We have 10 crystals of space group P-43m. We look for one with a maximum zone-centre phonon frequency without LO shift of 1187.5 cm⁻¹, within 20.0 cm⁻¹. Each candidate is calculated separately with PBE, using VASP 6.6.1.

Earlier calculations give the bulk modulus of each candidate. They are listed below.

| candidate | bulk modulus (GPa) |
|---|---|
| NbCu3S4 | 38.6 |
| GeC7 | 318.1 |
| Na3CuCl4 | 22.2 |
| Al4SbAs3 | 61.7 |
| Na3CuI4 | 14.3 |
| AlIn3Bi4 | 32.4 |
| Na3CuBr4 | 18.2 |
| Y2Mg3As4 | 48.1 |
| GaB3P4 | 131.0 |
| ZnCd3Se4 | 47.9 |

Among crystals of space group P-43m, a higher bulk modulus mostly goes with a higher maximum zone-centre phonon frequency without LO shift. This is known from earlier results, and it guides our choice.

Start with Y2Mg3As4. Its maximum zone-centre phonon frequency without LO shift is 302.5 cm⁻¹. Too low. We move to a higher bulk modulus and choose GaB3P4 (131.0 GPa). This gives 698.4 cm⁻¹. This is too low. So we pick a crystal with a higher bulk modulus: GeC7, with 318.1 GPa. It gives 1190.3 cm⁻¹. This matches the target of 1187.5 cm⁻¹, so this crystal is the answer.